For Ga2O3 (corundum), the pressure is sought at which the volume per atom equals 8.96 Å³ to within 0.06 Å³. The runs were made in the unnamed plane-wave code with PBE. Runs are possible at -2, -1, 0, 0.9, 2.1, 4.5, 9, 15, 22.5 and 30 GPa and at no other settings.

A first run was made at 0 GPa, giving 10.06 Å³. It is known that pressure lowers the volume per atom. As the current value is too high, 0.9 GPa is chosen for the next run, and a value of 10.02 Å³ is obtained.

The linear estimate based on the last two runs is about 24.75 GPa. Since 22.5 GPa is the nearest available setting, it was chosen, giving 9.17 Å³. Drawing a straight line through the last two results gives about 27.84 GPa for the target. At 30 GPa, the nearest setting available, 8.95 Å³ was found. The value is accepted, since it falls within the tolerance of the target. The search ends after four runs.